The goal here is to find the thickness of a film with (110) faces at which TaNbC2 (P4/mmm) has a surface energy of 1.72 J/m², within 0.01 J/m². We answer this with MACE-MPA-0, using MACE. The runs can only be made at the following settings: 4.4, 6.7, 8.9 and 11.1 Å.

At 8.9 Å, the first run gives a value of 1.74 J/m².

The result lies too high. One point alone does not show the trend, so we add a run at 6.7 Å, which yields 1.81 J/m².

The last step went the wrong way. So the next run is on the other side, at 11.1 Å, and gives 1.72 J/m².

This is within the tolerance, so the search ends after three runs.